This brief seeks the pressure that brings the lattice parameter c of ZnCdSn2O4 (Imm2) to 8.31 Å within 0.05 Å, using MACE-MPA-0+D3(BJ) in MACE. The available settings are limited to 0, 1.5, 3 and 6 GPa.

The search starts at 0 GPa, which gives 8.75 Å. The value so far is too high. Since pressure usually shortens the lattice parameters, the next setting is 1.5 GPa, which gives 8.30 Å.

This is within the tolerance, so the search ends. An exact value of 8.31 Å would lie at roughly 1.47 GPa, interpolated between runs.